Finding the biaxial strain in the (010) plane that gives Nb2WMoSe8 (Imm2) a target volume per atom

For Nb2WMoSe8 (Imm2) we ask which biaxial strain in the (010) plane gives a volume per atom of 19.4 Å³ within 0.1 Å³. The answer comes from a series of PBE+D3(BJ) calculations carried out in VASP. We can only run the calculation at the following settings: -4.5, -3, -1.5 and 0 %.

We begin with 0 %, which gives 20.4 Å³.

The value so far is too high. Since stretching a crystal usually gives it more volume, the next run uses -3 %, which gives 19.5 Å³.

That is within the tolerance, and the search ends here.